## Share of Zn replaced by Mg required for a target lattice parameter a in Zn8TeSeS6 (Cm)

A target lattice parameter a of 26.9814 Å, with a tolerance of 0.0600 Å, is set for Zn8TeSeS6 (Cm). The required share of Zn replaced by Mg is located by calculations with PBEsol in VASP. Runs are possible only at the following settings: 0, 25, 62.5, 87.5 and 100 %.

The initial calculation is performed at 25 % and yields 26.6198 Å. The value falls short of the target. Since the direction is not known from a single run, a second run is made at 87.5 %, giving 27.3173 Å. The last two runs, joined by a straight line, point to about 57 %. The nearest setting that can be used is 62.5 %, where 27.0014 Å is found. The tolerance is met, and the search is concluded after three runs.